### Target formation energy for Sr3MgNb2O9 (P-3m1): scan of share of Sr replaced by Pb

The formation energy of Sr3MgNb2O9 (P-3m1) is to reach -2.480 eV/atom within 0.040 eV/atom. The share of Sr replaced by Pb needed is found by calculations with MACE-MPA-0 in MACE. Calculations can be run at 0, 33.3, 66.7 and 100 % and at no other settings.

Run 1 at 0 %: -3.020 eV/atom. The first run used the extreme setting, and its value was too low, so only settings on one side remain. Next is 66.7 %, giving -2.470 eV/atom.

The search is complete after two runs, as this result lies within tolerance. Interpolation between runs puts exactly -2.480 eV/atom at about 65.5 %.